## Which of the crystals that contain tantalum has the required formation energy

Using optB86b-vdW in VASP, we calculate the formation energy of 15 crystals that contain tantalum one by one until we find a value within 0.05 eV/atom of -0.32 eV/atom.

The table below lists the volume per atom of each candidate, taken from earlier calculations.

```json
[
  {"candidate": "ZrTa", "structure": "P-3m1", "volume per atom (Å³)": 20.2},
  {"candidate": "TaN", "structure": "P-62m", "volume per atom (Å³)": 11.4},
  {"candidate": "Ta2W3", "structure": "R-3m", "volume per atom (Å³)": 16.6},
  {"candidate": "Ta2Nb2AsP3", "structure": "C2", "volume per atom (Å³)": 16.2},
  {"candidate": "HfTaSi4", "structure": "F222", "volume per atom (Å³)": 15.3},
  {"candidate": "TaTe4", "structure": "P4/mcc", "volume per atom (Å³)": 29.5},
  {"candidate": "HfTi2TaN4", "structure": "Pmm2", "volume per atom (Å³)": 10.3},
  {"candidate": "TaAlCN", "structure": "P3m1", "volume per atom (Å³)": 12.6},
  {"candidate": "Ta2Se5", "structure": "Cmmm", "volume per atom (Å³)": 28.2},
  {"candidate": "TaMoC2", "structure": "P4/mmm", "volume per atom (Å³)": 10.7},
  {"candidate": "Ta5Mo3", "structure": "P4/mmm", "volume per atom (Å³)": 16.9},
  {"candidate": "TaWMo2", "structure": "P2/m", "volume per atom (Å³)": 16.2},
  {"candidate": "Ti3TaSi8", "structure": "C222", "volume per atom (Å³)": 14.2},
  {"candidate": "Ta2VN3", "structure": "Amm2", "volume per atom (Å³)": 10.1},
  {"candidate": "TaAg2Pt2", "structure": "Cm", "volume per atom (Å³)": 16.2}
]
```

Earlier results for crystals that contain tantalum show that those with a larger volume per atom mostly have a higher formation energy. We use this to guide the choice of the next candidate. Starting with HfTi2TaN4, we obtain -1.72 eV/atom. Too low. We move to a crystal with a larger volume per atom, namely Ta2Se5 (28.2 Å³), which gives -0.33 eV/atom. That meets the requirement, and this crystal is the one the search was after. The search took two runs.